The gap between filled and empty levels of point defects in crystals that contain gallium: locating a target value

The question to be answered is which of 9 point defects in crystals that contain gallium has a gap between filled and empty levels of 2.1 eV, within 0.1 eV. The gap between filled and empty levels is calculated for one candidate at a time with HSE06 in VASP 6.6.1.

For each candidate, the distance to the site's neighbours has been calculated previously. These values are collected in the table.

```
candidate	crystal structure	defect	mean distance to neighbours (Å)
AgGaS2	I-42d	25% In	2.46
Ga2CuAgTe2Se2	C2	25% Zn	2.56
YGaO3	P6_3cm	Cd-doped, cell of 30 atoms	2.18
GaN	rock salt	6.25% Co	2.05
Ga2In3P5	I-4m2	10% Te	2.78
GaCuTe2	I-42d	Ag-doped, cell of 40 atoms	2.75
GaP	zinc blende	B-doped, cell of 54 atoms	2.08
Ga2Te5	I4/m	Al-doped, cell of 56 atoms	2.64
InGaZnO4	R3m	Sb-doped, cell of 28 atoms	2.27
```

The selection is guided by earlier results for point defects in crystals that contain gallium, in which a larger distance to the site's neighbours mostly accompanies a smaller gap between filled and empty levels.

1. For Ga2CuAgTe2Se2 with 25% Zn, taken first, the gap between filled and empty levels comes out as 0.0 eV.
2. This is too low, so a crystal with a smaller distance to the site's neighbours is taken next: GaN with 6.25% Co, whose distance to the site's neighbours is 2.05 Å. It gives 2.1 eV.

For GaN with 6.25% Co, a value of 2.1 eV is found, which meets the target. The search is therefore complete after two runs.